**Finding the share of Se replaced by As at which Ge2Se3S (C2) reaches a target maximum gap near the Fermi level**

The maximum gap near the Fermi level of Ge2Se3S (C2) is to be brought to 0.987 eV, within 0.020 eV, by choosing the share of Se replaced by As. The calculations use the unnamed code with r2SCAN. Calculations can be done at 0, 4.17, 8.33 and 16.67 % and at no other setting.

A first calculation at 16.67 % yields 0.630 eV. A value that is too low at the outermost setting leaves a single direction open. The search therefore continues with 4.17 % and obtains 1.046 eV. With the target between the values at 4.17 % and 16.67 %, the setting 8.33 % is chosen next. It gives 0.985 eV. The result lies close enough to 0.987 eV, so the search stops after three runs. By interpolation between the runs, exactly 0.987 eV corresponds to about 8.19 %.